This section determines the share of Sn replaced by Zr at which the density of GeSn3O8 (P2/m) reaches 6.40 g/cm³, within 0.07 g/cm³. The answer is obtained from rigid-ion Morse calculations in LAMMPS. The available runs are restricted to the settings 0, 33.3, 66.7 and 100 %.

Starting at 0 %, the calculation returns 6.82 g/cm³.

Because the initial run was made at the extreme setting and its value was too high, the search could continue in one direction only. At 33.3 % the value is 6.36 g/cm³. This meets the target: at 33.3 %, the result is 6.36 g/cm³.